The target is an in-plane stress of 1.2 GPa for ZrTi3Si4 (Pm), within 0.3 GPa. The setting to vary is the biaxial strain in the (001) plane. Each run uses PET-MAD-S 1.6 in UPET 0.3.1. We can run the calculation at -1, -0.5, +0.5 and +1 % only.

At +1 %, the first run gives 2.7 GPa. So far the value is too high. Since more stretching needs more tensile stress, we move to -0.5 %. The result is -1.4 GPa. Draw a straight line through the last two results. It meets the target near +0.45 %. So the next run is at +0.5 %, which gives 1.4 GPa. That is close enough. The search took three runs.